At what biaxial strain in its plane does the maximum zone-centre phonon frequency without LO shift of YCl3 (single layer) come to 305 cm⁻¹, within 1 cm⁻¹? To find out, calculations were run with PET-OMAD-S in UPET. Calculations are available only at the settings -1.5, -0.75, 0, +0.75 and +1.5 %.

The first run, at 0 %, gives 299 cm⁻¹. The first result falls short of the target. To learn which way the value changes, a second run is made at +0.75 %, and it yields 296 cm⁻¹.

A straight line through the last two runs reaches the target at about −1.50 %. The nearest available setting is −1.5 %, which gives 305 cm⁻¹. This is close enough to the target of 305 cm⁻¹, and the search stops.